The biaxial strain in the (001) plane is adjusted until the band gap of SiO2 (rutile) lies within 0.040 eV of 8.663 eV. Each run uses PBE0@PBE as implemented in GPAW. The structures were not relaxed at the level used here. They were relaxed beforehand with PBEsol. Only the settings -2, -1, 0, +1 and +2 % are accessible in the calculations.

Starting at 0 %, the calculation returns 8.302 eV. The value falls short of the target. A second setting, −2 %, is tried to see how the result responds. It gives 8.683 eV. The target was 8.663 eV, and this result lies within the tolerance. The search therefore ends.